## Search over pressure for a chosen volume per atom of Sb (Pm-3m)

This search determined the pressure at which the volume per atom of Sb (Pm-3m) equalled 28.469 Å³ within 0.050 Å³, using PBEsol in SIESTA 5.4.2. Calculations could be carried out only at 0, 0.5, 1, 1.5 and 2 GPa.

The search began at 0 GPa, where the calculation gave 29.401 Å³. The result up to this point was too high. Because pressure lowers the volume per atom, the setting was changed to 1 GPa. This gave 28.939 Å³.

From the last two runs, a linear estimate placed the target at roughly 2.02 GPa. The nearest setting available was 2 GPa, which gave 28.473 Å³. This met the tolerance, and the search stopped after three runs.